# The minimum direct gap of crystals of space group R-3m and the search for a target value

Among 11 crystals of space group R-3m, the one with a minimum direct gap of 3.975 eV, within 0.100 eV, is sought. The minimum direct gap is calculated for one candidate at a time, with PBEsol in the unnamed code. The volume per atom of each candidate is known from earlier calculations. The values are listed below.

| candidate | volume per atom (Å³) |
|---|---|
| NaBiSe2 | 26.375 |
| NaBiS2 | 23.456 |
| NaBiO2 | 14.997 |
| Ca2AuBrO2 | 19.363 |
| GePb4Te5 | 31.797 |
| Ba2CuO2F | 21.053 |
| Ca3MgC4N8 | 13.334 |
| CsTe2O6 | 15.850 |
| KYF4 | 15.689 |
| BaSrTe2 | 38.858 |
| MgO | 9.435 |

Among crystals of space group R-3m, a larger volume per atom has mostly been found together with a smaller minimum direct gap. The choice of candidates is guided by this.

1. For CsTe2O6, taken first, a minimum direct gap of 0.446 eV is found.
2. This is too low. So a crystal with a smaller volume per atom is taken next: MgO, with 9.435 Å³. It gives 4.021 eV.

With this crystal, the search is complete after two runs.